**HfSnO4 (Cmmm): finding the strain along [100] under uniaxial stress that gives a wanted minimum direct gap**

We looked for the strain along [100] under uniaxial stress at which the minimum direct gap of HfSnO4 (Cmmm) comes to 1.968 eV, allowing a tolerance of 0.009 eV. Each run used LDA in Quantum ESPRESSO 7.5. The geometries used here come from an earlier relaxation with PBE, not with the method that produced the tabulated values. Calculations are available only at the following settings: 0, +1, +2 and +3 %.

The search begins at 0 %, which gives 2.026 eV. The first run sat at one end of the available settings and its value came out too high. That leaves only the settings on one side, so the next run uses +2 %, which gives 1.903 eV. A straight line through the last two runs reaches the target at about +0.9 %. The nearest available setting is +1 %, which gives 1.964 eV. That is close enough to the target of 1.968 eV, and the search ends.